Using PBEsol+D3(BJ) in SIESTA 5.4.2, we searched for the biaxial strain in the (001) plane that brings the volume per atom of AgCl (rock salt) to 19.664 Å³, with a tolerance of 0.020 Å³. The calculations could only be carried out at -0.5, 0, +0.5 and +1 %, so the answer has to be read from these settings.

At +1 %, the first calculation returned 19.914 Å³. The value obtained so far was too high, and since stretching a crystal usually gives it more volume, the search moved to +0.5 %, which gave 19.794 Å³. Drawing a straight line through the two most recent results puts the target near -0.04 %. We therefore chose 0 %, which is as close as the settings allow, and found 19.673 Å³. Since this is within the tolerance, the search was complete.